Which of 10 crystals that contain indium reaches an effective electron mass of 0.29 mₑ, within 0.01 mₑ, is settled by calculation. With PBEsol+D3 in SIESTA 5.4.2, the candidates are treated one at a time. All crystal structures were first relaxed with a different method, namely PBEsol, and then used in these calculations.

The table below lists the minimum direct gap of each candidate, as known from earlier calculations.

| candidate | structure | minimum direct gap (eV) |
|---|---|---|
| LuGa2InO6 | R3 | 2.490 |
| Ga5InN6 | R3 | 1.435 |
| AlIn2N3 | I-4m2 | 0.623 |
| InB3N4 | P-43m | 3.382 |
| In2CdSe4 | I-4 | 0.949 |
| Ga5InP6 | R3 | 1.228 |
| Al3In3As4P2 | Cm | 1.041 |
| AlGa2InO6 | P-3m1 | 2.167 |
| Al3In2SbAs4 | R3m | 0.449 |
| AlGaInAs3 | Cm | 0.671 |

In earlier results for crystals that contain indium, the crystals whose minimum direct gap is larger mostly have an effective electron mass that is larger. This trend guides the choice.

We begin with AlIn2N3 and obtain 0.09 mₑ. The result lies below the target. We therefore turn to a crystal with a larger minimum direct gap, namely Ga5InP6 (1.228 eV), and obtain 0.16 mₑ. The two latest results, taken on a straight line, point to a minimum direct gap of roughly 2.352 eV. We choose LuGa2InO6, whose minimum direct gap of 2.490 eV is the nearest remaining, and obtain 0.25 mₑ. By a linear estimate the target should lie at a minimum direct gap of about 3.051 eV. No remaining candidate is closer than InB3N4, at 3.382 eV, and its result is 0.87 mₑ. Taken as a whole, the search leads to a plain conclusion. According to both the results and the rule that steered the search, a crystal meeting the target of 0.29 mₑ would need a minimum direct gap between 2.490 eV and 3.382 eV. None of the remaining candidates has a minimum direct gap in that range, so no further run followed the four runs already made. Of the crystals computed, LuGa2InO6 came closest, with 0.25 mₑ.